Progress on finding the pressure that gives LaTaP2Cl2 (R-3m) the wanted lattice parameter c

At what pressure does the lattice parameter c of LaTaP2Cl2 (R-3m) come to 20.49 Å, within 0.06 Å? To answer this, we ran calculations with r2SCAN in the unnamed plane-wave code at a sequence of settings. Our runs are restricted to 0, 2, 4 and 6 GPa, which means any answer must come from among these points.

We began at 0 GPa and obtained 21.69 Å. The value obtained so far was too high, and since pressure usually shortens the lattice parameters, the search moved to 2 GPa, which gave 21.28 Å. Following a straight line through the previous two results, we expected to meet the target at about 5.9 GPa. The closest available setting, 6 GPa, gave 20.48 Å. That is close enough to the target of 20.49 Å, and no further runs were needed.

The table below lists all runs described so far, in the order in which they were made.

```
pressure (GPa)  c (Å)
0               21.69
2               21.28
6               20.48
```